**Selecting from crystals that contain silver by density**

Problem: find one of 10 crystals that contain silver with a density of 5.73 g/cm³, allowing 0.20 g/cm³. Calculations use r2SCAN in the unnamed code, one candidate at a time. The mean atomic mass is already known for each candidate:

\begin{tabular}{lrr}
\hline
candidate & structure & mean atomic mass (u) \\
\hline
GaAgPtRu & F-43m & 118.44 \\
GaAg2BSe4 & I-4 & 76.52 \\
ZnCd2Ag & Heusler & 99.52 \\
Ga2AgAs2 & Cmmm & 79.43 \\
CrAg2O4 & Cmcm & 47.39 \\
MgZnGaAgS4 & I-4 & 49.44 \\
DyAgO2 & I4\_1/amd & 75.59 \\
Ag2Te & antifluorite & 114.45 \\
Ag8Sn & I4/mmm & 109.07 \\
MgAg2SnTe4 & I-42m & 108.64 \\
\hline
\end{tabular}

Among crystals that contain silver, a higher mean atomic mass mostly goes with a higher density, according to earlier results. The search uses this rule. The first candidate is GaAgPtRu. Its density comes out as 13.20 g/cm³. This result is too high. A crystal with a lower mean atomic mass is tried next. That is CrAg2O4, with a mean atomic mass of 47.39 u. It gives 5.70 g/cm³. Since this agrees with the target 5.73 g/cm³, the crystal sought has been found.